# Looking through crystals that contain indium for the right elastic constant C33

This example shows how to search 9 crystals that contain indium for an elastic constant C33 of 274.8 GPa, to within 6.0 GPa, by calculating the elastic constant C33 of one candidate at a time with PBEsol in the unnamed plane-wave code.

Here is the mean nearest-neighbour distance of each candidate, as found in earlier calculations.

| candidate | structure | mean nearest-neighbour distance (Å) |
|---|---|---|
| In6Rh | P4/mmm | 2.884 |
| In2O3 | R-3 | 2.124 |
| InAuPdSb | P3m1 | 2.745 |
| ScInS2 | P6_3/mmc | 2.694 |
| InAg2Au | P-3m1 | 2.867 |
| In2Ni2SnSb | P-4m2 | 2.661 |
| ScInO3 | R-3c | 2.052 |
| Hf2InN | P6_3/mmc | 2.438 |
| Y2ScInN4 | R3m | 2.333 |

Earlier results for crystals that contain indium show that those with a larger mean nearest-neighbour distance mostly have a lower elastic constant C33. We use this to guide our choice.

The search starts with InAg2Au, for which we obtain 163.7 GPa.

Since the value is too low, we look for a smaller mean nearest-neighbour distance. Hf2InN has 2.438 Å, and its result is 255.6 GPa.

A linear estimate from the last two results suggests a mean nearest-neighbour distance of about 2.348 Å. Among those left, Y2ScInN4 is nearest at 2.333 Å. Its result is 340.1 GPa.

It is worth pausing to see why we stop here. The guiding rule, together with what we have calculated, tells us that mean nearest-neighbour distance ought to lie between 2.333 Å and 2.438 Å. When we check the remaining candidates, none of them does. The best result we obtained was for Hf2InN, at 255.6 GPa, after three runs in all.